# Finding the share of Te replaced by S at which Zn4Te3Se (P-43m) reaches a set Young's modulus

This search varies the share of Te replaced by S for Zn4Te3Se (P-43m). The target Young's modulus is 76.78 GPa, within 1.00 GPa. Each run is a calculation with PBEsol in VASP 6.6.1. Runs are possible only at 0, 33.3, 66.7 and 100 %.

The search starts at 33.3 %. The result is 70.77 GPa. Too low. With one run, the way to go is unclear. The second run, at 0 %, gives 64.01 GPa.

A linear estimate from the last two runs gives about 63 %. The run is made at 66.7 %, the nearest setting. Result: 76.19 GPa. This lies within the tolerance. The search is complete after three runs.